Target: a mean nearest-neighbour distance of 2.8036 Å for ZnPbTe2 (I4/mcm), within 0.0020 Å, reached by adjusting the pressure. Each run is a PBEsol calculation in GPAW. Runs are restricted to the settings 0, 1, 2, 3 and 4 GPa.

The search begins at 0 GPa, which gives 2.8495 Å. The value so far is too high. Since pressure usually brings the atoms closer together, 1 GPa was run next. It gave 2.8369 Å.

A linear estimate from the last two runs puts the target near 3.6 GPa. The closest setting available is 4 GPa, which gives 2.8040 Å. With this, the target of 2.8036 Å is matched within the tolerance. The search ends here.